The question is which of 14 crystals of the Cu3Au type has an elastic constant C11 of 53 GPa, within 10 GPa. The elastic constant C11 is calculated with PET-OMat-S in UPET, one candidate at a time. Input data: the volume per atom of each candidate, from earlier calculations.

| candidate | volume per atom (Å³) |
|---|---|
| LuAl3 | 18.605 |
| Mg3Sc | 22.967 |
| AlPt3 | 15.036 |
| NbRu3 | 14.836 |
| Cu3Ge | 12.786 |
| Be3Ni | 8.427 |
| HfAg3 | 19.031 |
| Mg3Hg | 21.386 |
| ScSi3 | 15.532 |
| NiW3 | 14.878 |
| VRu3 | 13.718 |
| Co3Pd | 12.118 |
| NiAg3 | 15.960 |
| TaRu3 | 14.790 |

Earlier results for crystals of the Cu3Au type show a trend. Those with a larger volume per atom mostly have a lower elastic constant C11. This guides the choice of candidates. The first candidate is HfAg3. Its elastic constant C11 comes out as 111 GPa. Since the value is too high, Mg3Hg follows. Its volume per atom of 21.386 Å³ is larger. The calculation gives 50 GPa. This is the crystal looked for. The search concludes.